Using PBE in Quantum ESPRESSO 7.5, we calculate the mean nearest-neighbour distance of 9 crystals that contain selenium one at a time until one reaches 2.645 Å, within 0.020 Å. What we know beforehand is the mean atomic mass of every candidate, listed here:

```
candidate           mean atomic mass (u)
MgCu2SiSe4 (P-3m1)                 61.92
Zn2SeO (P-4m2)                     56.43
Pb2SeS (P4/mmm)                   131.36
LiSbSe2 (Cm)                       71.66
RbBiP2Se6 (P2_1)                   83.02
Cd2BiAsSe6 (P31m)                  98.25
Na2SeO (P4/mmm)                    35.24
Mg2Pb3Se2S3 (R3m)                  92.43
NaAu3Se2 (P-3m1)                  128.64
```

To decide which candidate to try, we rely on earlier results for crystals that contain selenium, in which those with a higher mean atomic mass mostly also have a larger mean nearest-neighbour distance. Beginning with Cd2BiAsSe6, we find a mean nearest-neighbour distance of 2.673 Å. That is too high, so the next candidate should have a lower mean atomic mass: Mg2Pb3Se2S3, with 92.43 u, which gives 2.853 Å. The result for Mg2Pb3Se2S3 moved away from the target, against the rule of thumb, so the mean atomic mass is not all that counts. The search continues nonetheless. Since the result is above the target, we turn to a crystal with a lower mean atomic mass, namely LiSbSe2 (71.66 u). It gives 2.655 Å. This crystal satisfies the target of 2.645 Å, which ends the search.